We search 12 crystals of four elements for one with a density of states near the Fermi level of 0.51 states/eV per atom to within 0.02 states/eV per atom, running PBE+D3(BJ) calculations in Quantum ESPRESSO one candidate at a time.

We already have the mean atomic mass for all candidates, as listed below.

| candidate | mean atomic mass (u) |
|---|---|
| AgBiNF (P3m1) | 87 |
| InAuNF (R3m) | 86 |
| CuBiNF (P3m1) | 76 |
| AuSbPI (Pmc2_1) | 119 |
| AlAgSeO (Pmm2) | 57 |
| GaBPN (P3m1) | 31 |
| Al2GaPN4 (Pmm2) | 26 |
| InBSbAs (R3m) | 81 |
| Al2B2AsN3 (R3m) | 24 |
| GaBSbN (P-6m2) | 54 |
| InGeSbSe4 (R3m) | 89 |
| CdHgAsBr (P3m1) | 117 |

We let earlier results for crystals of four elements guide the choice. In those, the ones with a higher mean atomic mass mostly have a higher density of states near the Fermi level. The first candidate is AlAgSeO, with a density of states near the Fermi level of 0.13 states/eV per atom. We need to go up, so we try a higher mean atomic mass: AuSbPI at 119 u, which gives 0.51 states/eV per atom. That meets the target of 0.51 states/eV per atom, and this crystal is the one we were after.